To find the pressure at which Al3B5N8 (Pmm2) attains a band gap of 2.38 eV, within 0.03 eV, we performed a series of rev-vdW-DF2 calculations with Quantum ESPRESSO. Since runs are possible only at 0, 2, 4 and 8 GPa, the answer is restricted to these values.

We began at 0 GPa, where the calculation yields 2.73 eV.

With the first run at the edge of the range giving too high a value, the search could continue in one direction only, and the run at 2 GPa then gave 2.52 eV.

The straight line defined by the last two results crosses the target at approximately 3.3 GPa, so the next run was made at 4 GPa, the nearest available setting. It yields 2.37 eV.

This is close enough to the target of 2.38 eV to fall within the tolerance, which ended the search.

For completeness, every run discussed in this section is collected in the following table, arranged in the order in which it was carried out.

| pressure (GPa) | band gap (eV) |
|---|---|
| 0 | 2.73 |
| 2 | 2.52 |
| 4 | 2.37 |